The biaxial strain in the (100) plane that gives Ta2Te2O9 (Fdd2) a chosen minimum direct gap

At which biaxial strain in the (100) plane does the minimum direct gap of Ta2Te2O9 (Fdd2) reach 3.099 eV? A deviation of 0.001 eV is allowed. The runs use PBE in CP2K 2026.2. The geometries were not relaxed in this step. They had been relaxed with PBEsol before. The settings at which a calculation may be performed are restricted to 0, +0.5, +1 and +1.5 %.

A first calculation at 0 % gives 3.097 eV. The first run used a setting at one end of the range. Its result was too low. Only settings on one side remain. The next run uses +1 %. It gives 3.140 eV. Now the target is enclosed by the runs at 0 % and +1 %. The next setting, +0.5 %, sits between them. It gives 3.099 eV. The target is 3.099 eV, and this is within the tolerance. We stop here.